## The minimum optical phonon frequency of crystals of space group I4mm: a search for a set value

Here we have 11 crystals of space group I4mm. We want one whose minimum optical phonon frequency is 115 cm⁻¹, give or take 5 cm⁻¹. The runs use PBE in VASP, one candidate at a time.

For each candidate, earlier calculations provide the bulk modulus. The following table collects them.

```
candidate  bulk modulus (GPa)
AlWBi                   121.2
NaYZnN2                  83.3
YSc2In2N5               169.5
AlCoCu                  155.4
HfTaNbC3                287.8
BaLaGaO4                112.8
La4BiSb                  49.1
YInAg                    62.3
SrTi2PbO6                72.7
Ta2W2Mo                 255.0
WSiGe                   194.6
```

For crystals of space group I4mm, earlier results link bulk modulus and minimum optical phonon frequency. Where the bulk modulus is higher, the minimum optical phonon frequency is mostly higher too. This helps us pick candidates.

Our first choice is BaLaGaO4. The calculated minimum optical phonon frequency is 59 cm⁻¹.

The result is too low. A crystal with a higher bulk modulus should help. We choose WSiGe, at 194.6 GPa, and get 177 cm⁻¹.

Linear estimate puts the bulk modulus at about 151.6 GPa, so AlCoCu (155.4 GPa) is next. It gives 197 cm⁻¹.

This goes against our guide. The result for AlCoCu is further from the target. Clearly the bulk modulus does not decide everything. The search goes on. We need to come down, so we try AlWBi, whose bulk modulus of 121.2 GPa is lower. The calculation gives 113 cm⁻¹.

The result for AlWBi, 113 cm⁻¹, lies within the tolerance. We stop after four runs.